This search looks for a density of 5.11 g/cm³, within 0.10 g/cm³, among 10 crystals of space group P4mm, calculating one candidate at a time with PBEsol in CP2K. Each candidate's mean atomic mass is known in advance and listed below.

```
candidate   mean atomic mass (u)
Al5Ni3CuRu                    48
Ba2ZrTiO6                     51
Pd3PtSi4                      78
ZrTiPb2O6                     65
NaTi2BiO6                     42
K2TaNbO6                      45
Ba2TiSnO6                     54
Ca2ZrTiO6                     32
CsNbO3                        55
Sr2ZrTiO6                     41
```

For crystals of space group P4mm, earlier results show mean atomic mass and density mostly rising together. A higher mean atomic mass therefore points to a higher density.

1. For Ba2ZrTiO6, the first candidate, the density comes out as 6.05 g/cm³.
2. This is too high, so the next candidate has a lower mean atomic mass: NaTi2BiO6, at 42 u. It gives 5.72 g/cm³.
3. Too high, so the search moves to a lower mean atomic mass and takes Sr2ZrTiO6 (41 u), which yields 5.16 g/cm³.

With this result, the crystal sought is found after three runs.